# Si2GeC (P-4m2): adjusting the biaxial strain in the (001) plane to reach a given volume per atom

Our question concerns Si2GeC (P-4m2): what biaxial strain in the (001) plane brings its volume per atom to 15.77 Å³, give or take 0.04 Å³? To find out, we run PBE calculations in GPAW 26.7.0. Only -2, -1, 0, +1 and +2 % are available as settings for the runs, and any answer must be chosen from among them.

The first calculation, at 0 %, yields 15.40 Å³.

Since the value is too low and stretching a crystal usually gives it more volume, there is no need to test settings on the other side. The next run, at +2 %, produces 15.75 Å³. This lies within the tolerance of the target, so the search ends here.